The search concerns which of 10 crystals that contain indium has a mean nearest-neighbour distance of 2.84 Å to within 0.05 Å. Candidates are evaluated one by one using PET-OMat-S in UPET 0.3.1.

The following table gives the mean atomic mass of each candidate, which is known in advance.

\begin{tabular}{lr}
\hline
candidate & mean atomic mass (u) \\
\hline
Ga2InSb2As (P3m1) & 95.45 \\
NaIn (Fd-3m) & 68.91 \\
LaIn (I4/mmm) & 126.86 \\
In4AuSb5 (R3m) & 126.50 \\
InAu2 (P6\_3/mmc) & 169.59 \\
Y2GaInO6 (P-6m2) & 45.83 \\
YAlGaInO6 (R3) & 39.64 \\
ZnIn3Pt2 (R3m) & 133.33 \\
GaIn3Sb2As2 (Pmm2) & 100.94 \\
Al3InO6 (Cm) & 29.18 \\
\hline
\end{tabular}

The choice of candidates is guided by earlier results for crystals that contain indium, in which those with a higher mean atomic mass mostly show a larger mean nearest-neighbour distance.

The first candidate, Y2GaInO6, yields a mean nearest-neighbour distance of 2.08 Å.

As the result is too low, In4AuSb5 is calculated next, its mean atomic mass of 126.50 u being higher. It yields 2.82 Å.

The target of 2.84 Å is thus met by this crystal, and no further candidates were examined.